ScInN2 (P-4m2): control of the volume per atom by variation of the biaxial strain in the (001) plane

The question addressed here is which biaxial strain in the (001) plane yields a volume per atom of 14.571 Å³ for ScInN2 (P-4m2), within 0.020 Å³. It is answered by PBEsol calculations in Quantum ESPRESSO. The set of settings for which runs are possible is limited to -2, -1, 0, +1 and +2 %.

At 0 %, a value of 14.754 Å³ is obtained. The last value was found to be too high. This points to the side of −2 %, because stretching a crystal usually gives it more volume, and a value of 14.570 Å³ was obtained with that setting. The result therefore agrees with the target of 14.571 Å³ within the tolerance, so no further runs were made. In total, two runs were required. Interpolating between the results, a value of exactly 14.571 Å³ corresponds to a setting of approximately −1.99 %.